## Screening lead-doped crystals by substitution energy

Which of 13 lead-doped crystals has a substitution energy of 2.1 eV, within 0.3 eV? The substitution energy is calculated for one candidate at a time, with SevenNet-0 in SevenNet. Each candidate has a known distance to the site's neighbours. These values come from earlier calculations and are listed below.

<table>
<tr><th>candidate</th><th>crystal structure</th><th>defect</th><th>mean distance to neighbours (Å)</th></tr>
<tr><td>Sc2PCl3</td><td>P4/mmm</td><td>Pb-doped, cell of 24 atoms</td><td>2.754</td></tr>
<tr><td>ScInN2</td><td>R-3m</td><td>Pb-doped, −2% biaxial strain in the (0001) plane, cell of 28 atoms</td><td>2.434</td></tr>
<tr><td>AlGaInBSb4</td><td>Cm</td><td>Pb-doped, cell of 32 atoms</td><td>3.014</td></tr>
<tr><td>TiTaAl6</td><td>P4/mmm</td><td>Pb-doped, cell of 32 atoms</td><td>2.938</td></tr>
<tr><td>TiAlO3</td><td>R-3</td><td>Pb-doped, cell of 40 atoms</td><td>2.406</td></tr>
<tr><td>HfSnO4</td><td>Pmn2_1</td><td>Pb-doped, cell of 24 atoms</td><td>2.172</td></tr>
<tr><td>Ti2InFe4As</td><td>R-3m</td><td>Pb-doped, cell of 32 atoms</td><td>2.814</td></tr>
<tr><td>LaYAl2O6</td><td>Imm2</td><td>Pb-doped, cell of 40 atoms</td><td>2.174</td></tr>
<tr><td>Sc2AlGaO6</td><td>R3</td><td>Pb-doped, cell of 40 atoms</td><td>2.263</td></tr>
<tr><td>GaIn2Sb3</td><td>P3m1</td><td>Pb-doped, cell of 24 atoms</td><td>2.991</td></tr>
<tr><td>InAlSb2</td><td>R3m</td><td>Pb-doped, −1% biaxial strain in the (0001) plane, cell of 28 atoms</td><td>2.987</td></tr>
<tr><td>Al2O3</td><td>R3m</td><td>Pb-doped, cell of 35 atoms</td><td>2.254</td></tr>
<tr><td>LiMg7</td><td>P-6m2</td><td>Pb-doped, cell of 24 atoms</td><td>3.203</td></tr>
</table>

The choice is guided by earlier results. In lead-doped crystals, a larger distance to the site's neighbours mostly comes with a lower substitution energy.

1. The first candidate is Pb-doped Sc2AlGaO6. Its substitution energy comes out at 7.3 eV.
2. Too high. We move to a larger distance to the site's neighbours and pick Pb-doped InAlSb2 (2.987 Å). The result is 0.5 eV.
3. Next comes a linear estimate: a distance to the site's neighbours of about 2.817 Å. That points to Pb-doped Ti2InFe4As, whose distance to the site's neighbours is 2.814 Å. It gives 1.0 eV.
4. A straight line through the last two results puts the target at a distance to the site's neighbours of about 2.433 Å. Of those left, Pb-doped ScInN2 comes nearest, at 2.434 Å. It gives 2.1 eV.

This is within the tolerance. It is the crystal we were looking for.